**The surface energy of films that contain silicon and the search for a given value**

Which of 11 films that contain silicon has a surface energy of 1.878 J/m², within 0.050 J/m²? To find out, I calculated the surface energy of the candidates one at a time with LDA in GPAW.

The table below lists the mean nearest-neighbour distance of each candidate, as known from earlier calculations.

```
candidate       crystal structure    film  mean nearest-neighbour distance (Å)
MoSiGe(100)                Pmn2_1   5.0 Å                               2.4854
NiPdSi2(010)               Pmn2_1  16.0 Å                               2.3117
TiVSi4(001)                  P2/c  11.5 Å                               2.4325
TiSi(010)                    Pnma   7.2 Å                               2.4201
Si4GeC(010)                  Imm2   3.6 Å                               2.1921
Si3Ge2C(11-20)               P3m1   5.4 Å                               2.1380
Pt2SiGe(100)               Pmn2_1   3.6 Å                               2.4158
NbNiSi(110)          half-Heusler   7.9 Å                               2.3483
W3Si4Ge2(100)                C2/m  17.8 Å                               2.5374
MoSi2(0001)                P6_222  13.1 Å                               2.4853
Ni2SiGe(010)               P2_1/m   8.4 Å                               2.2454
```

For films that contain silicon, earlier results indicate that the surface energy is mostly higher where the mean nearest-neighbour distance is larger. The choice of candidates followed this.

I began with MoSi2(0001), whose surface energy came out as 2.340 J/m². As the value was too high, I moved to NbNiSi(110), whose mean nearest-neighbour distance of 2.3483 Å is smaller. It gave 2.159 J/m². The result being too high, the next candidate was NiPdSi2(010), which has a smaller mean nearest-neighbour distance (2.3117 Å). It gave 2.071 J/m². A linear estimate from the last two results gives a mean nearest-neighbour distance of about 2.2314 Å. The closest remaining candidate is Ni2SiGe(010), with 2.2454 Å, which gave 2.051 J/m². Since this exceeds the target, I turned to a crystal with a smaller mean nearest-neighbour distance, namely Si4GeC(010) (2.1921 Å), and obtained 1.145 J/m². I regret that the search ended without finding a crystal that meets the requirement. By the rule that guided it and by the results obtained, the mean nearest-neighbour distance of the wanted crystal should fall between 2.1921 Å and 2.2454 Å. No untried candidate lies in that interval. Of all the crystals computed, Ni2SiGe(010) came closest, with 2.051 J/m².